# Biaxial strain in the (001) plane as a control on the density of NiRuGe2 (P2_1/m)

The aim here is to find the biaxial strain in the (001) plane at which NiRuGe2 (P2_1/m) attains a density of 9.146 g/cm³, to within 0.020 g/cm³. The density is computed with rSCAN in VASP 6.6.1. It should be kept in mind that the calculations were restricted to -2.4, -1.2, 0, +1.2 and +2.4 %.

We begin at 0 %, where the calculation yields 8.950 g/cm³. The current value is too low, and the physics offers a clear guide here: stretching a crystal usually lowers its density. Following this, the search turns to -2.4 %, where the value is 9.159 g/cm³. With the result now inside the tolerance, the search ends. It required two runs in all.